**Films with (10-10) faces and the search for a wanted ionisation energy**

We look among 11 films with (10-10) faces for one whose ionisation energy equals 5.25 eV to within 0.10 eV. Each candidate in turn receives a PBEsol calculation in the unnamed code. The table below lists the band gap for every candidate, taken from earlier calculations.

| candidate | crystal structure | film | band gap (eV) |
|---|---|---|---|
| Mg3N2(10-10) | P6_3/mmc | 12.0 Å | 0.31 |
| SiO2(10-10) | P3_121 | 10.0 Å | 3.86 |
| AlGa3In2N6(10-10) | P31m | 4.9 Å | 0.74 |
| Mg3Zn2CdO6(10-10) | P31m | 14.9 Å | 1.57 |
| AlGaInAs3(10-10) | – | 7 Å, As at the surface | 0.89 |
| Ca2PbF6(10-10) | P-3m1 | 6.8 Å | 4.69 |
| In2S3(10-10) | R-3c | 7.6 Å | 1.48 |
| GaIn5N6(10-10) | P31m | 15.6 Å | 0.33 |
| AlN(10-10) | wurtzite | 10.8 Å | 2.69 |
| CdTe(10-10) | P3_121 | 13.1 Å | 0.57 |
| K2HfSb2S6(10-10) | P-3 | 17.6 Å | 1.57 |

Within films with (10-10) faces, a crystal with a larger band gap mostly also has a higher ionisation energy, according to earlier results. The choice of the next candidate rests on this. We take SiO2(10-10) first and obtain an ionisation energy of 7.97 eV. Since the result exceeds the target, the next candidate has a smaller band gap. We take AlGa3In2N6(10-10) (0.74 eV) and find 5.18 eV. The crystal therefore satisfies the condition, and the search stops here.